## Finding the biaxial strain in the (001) plane that gives Mg2ZnO3 (I4/mmm) a wanted volume per atom

For Mg2ZnO3 (I4/mmm), we look for the biaxial strain in the (001) plane that brings the volume per atom to 9.83 Å³, within 0.01 Å³. Each setting is calculated with SevenNet-0, using SevenNet. The calculations are limited to -0.75, 0, +0.75 and +1.5 %, and no other settings are possible.

Run 1 is at -0.75 %. It gives 9.75 Å³. So far the result is too low. From physics we know that stretching a crystal usually gives it more volume. Following that, the next run is at 0 %, which gives 9.83 Å³. This is within the tolerance, so the search stops here.